The task: find the shear strain between [100] and [001] at which the minimum direct gap of MgZn2Te3 (P-4m2) comes to 2.423 eV, within 0.010 eV. The runs use HSE06@PBE in GPAW 26.7.0. Before these calculations, the crystal structures had been relaxed with another method, PBEsol. For this search, the available settings are 0, +2.25, +4.5 and +6.75 %. Values in between cannot be calculated.

First try: +4.5 %. This gives 2.267 eV. This falls short of the target. A single point cannot show the way. At +2.25 %, the second run gives 2.354 eV.

Draw a straight line through the last two results. It hits the target at about +0.5 %. We run the nearest setting, 0 %, and get 2.423 eV. That is close enough to 2.423 eV. The search stops after three runs.